Among 14 crystals of three elements, one with a density of 10.1 g/cm³ is wanted. Results within 0.3 g/cm³ count as a match. The density comes from MACE-MPA-0 calculations in MACE, done for one candidate after another.

The following table gives the mean atomic mass of each candidate, which is already known.

| candidate | mean atomic mass (u) |
|---|---|
| CrSbN (P4/nmm) | 62.59 |
| Si4SnC5 (I-4m2) | 29.11 |
| Ti2AlAs (Imm2) | 49.41 |
| Zr4TaC5 (I4/mmm) | 60.59 |
| HfTiSe4 (P-4m2) | 90.37 |
| TiVSi2 (P4/mmm) | 38.74 |
| SiGe6O8 (F-43m) | 39.46 |
| TiPt4Si3 (Pm) | 114.06 |
| Ag2PbTe3 (Cc) | 134.29 |
| ZnCd3S4 (P3m1) | 66.36 |
| HfTaNi6 (P-6m2) | 88.95 |
| Hf2Pb3O7 (I4/mmm) | 90.88 |
| Sc3GaN4 (P-6m2) | 32.58 |
| ZnCoO2 (R-3m) | 39.08 |

The choice of candidate follows earlier results. For crystals of three elements, the mean atomic mass and the density mostly rise together. First, CrSbN is calculated. The result is 6.6 g/cm³. The value lies below the target. A crystal with a higher mean atomic mass is therefore next. This is TiPt4Si3, at 114.06 u. The result is 12.0 g/cm³. From the last two results, a straight line points to a mean atomic mass near 95.95 u. Among those left, Hf2Pb3O7 has the closest value, 90.88 u. The calculation gives 9.9 g/cm³. The target of 10.1 g/cm³ is met within the tolerance. The search over crystals took three runs.